We search 16 crystals of space group P3m1 for a minimum direct gap of 3.06 eV, within 0.10 eV, running PBEsol in VASP for one candidate at a time.

The candidates and their mean nearest-neighbour distance, as found in earlier calculations, are these:

```
candidate   mean nearest-neighbour distance (Å)
SiGe2C3                                    1.81
Al2Ga6As7P                                 2.43
Ag2PbAsI                                   2.72
AlGa3AsP3                                  2.37
Cd5HgSe2S4                                 2.55
Ba2NiPtO6                                  2.08
YAlIn2N4                                   2.07
Mg3Cd5SeS7                                 2.49
Zn3CdTe3Se                                 2.61
MgZn7O8                                    1.97
Sn5PbC6                                    2.18
ZrSiGe2O8                                  1.70
TiSiSn2O8                                  1.74
MgPb2Se2S                                  2.86
Al4SbAs3                                   2.49
MgCd5Se6                                   2.62
```

Earlier results for crystals of space group P3m1 show that those with a larger mean nearest-neighbour distance mostly have a smaller minimum direct gap. We use this to guide the choice.

We start with Al4SbAs3. Its minimum direct gap comes out as 0.54 eV. Because the result is too low, ZrSiGe2O8 is calculated next. Its mean nearest-neighbour distance of 1.70 Å is smaller, and it yields 3.23 eV. Following a straight line through the last two points, we look for a mean nearest-neighbour distance near 1.75 Å. That leads to TiSiSn2O8 (1.74 Å), with a result of 3.02 eV. This is the crystal we were looking for, so the search ends here.